We are looking for a crystal with a band gap of 1.53 eV, give or take 0.07 eV, among 11 films that contain gallium. Each candidate is calculated in turn with PBE, using VASP 6.6.1.

Earlier calculations give the following values of mean nearest-neighbour distance for the candidates.

```json
[
  {"candidate": "AlGaAsN(11-20)", "crystal structure": "P3m1", "film": "7.1 Å", "mean nearest-neighbour distance (Å)": 2.03},
  {"candidate": "GaPO4(100)", "crystal structure": "I-4", "film": "7.5 Å", "mean nearest-neighbour distance (Å)": 1.60},
  {"candidate": "ScGaAu(11-20)", "crystal structure": "P6_3mc", "film": "4.4 Å", "mean nearest-neighbour distance (Å)": 2.79},
  {"candidate": "GaIn2Te3(100)", "crystal structure": "Immm", "film": "4.3 Å", "mean nearest-neighbour distance (Å)": 2.88},
  {"candidate": "GaNi2Bi(100)", "crystal structure": "Pmn2_1", "film": "4.0 Å", "mean nearest-neighbour distance (Å)": 2.47},
  {"candidate": "GaP(11-20)", "crystal structure": "wurtzite", "film": "7.8 Å", "mean nearest-neighbour distance (Å)": 2.34},
  {"candidate": "GaIn2P3(100)", "crystal structure": "I-4m2", "film": "4.1 Å", "mean nearest-neighbour distance (Å)": 2.42},
  {"candidate": "AlGaCu2O4(010)", "crystal structure": "C2/m", "film": "7.4 Å", "mean nearest-neighbour distance (Å)": 1.87},
  {"candidate": "Al2GaB3P3N3(10-10)", "crystal structure": "P31m", "film": "4.8 Å", "mean nearest-neighbour distance (Å)": 1.69},
  {"candidate": "GaIn2AsP2(010)", "crystal structure": "Imm2", "film": "6.2 Å", "mean nearest-neighbour distance (Å)": 2.52},
  {"candidate": "Al3Ga2As5(100)", "crystal structure": "I-4m2", "film": "4.1 Å", "mean nearest-neighbour distance (Å)": 2.42}
]
```

For films that contain gallium, earlier data show a smaller band gap mostly accompanying a larger mean nearest-neighbour distance. That trend informs which candidate comes next.

Starting with GaIn2AsP2(010): 0.39 eV. Below target, hence a candidate with a smaller mean nearest-neighbour distance: AlGaAsN(11-20), with 2.03 Å, giving 0.86 eV. Too low. Moving to a smaller mean nearest-neighbour distance, we try Al2GaB3P3N3(10-10) (1.69 Å), which gives 1.48 eV. Al2GaB3P3N3(10-10) gives 1.48 eV, close enough to 1.53 eV. Search closed after three runs.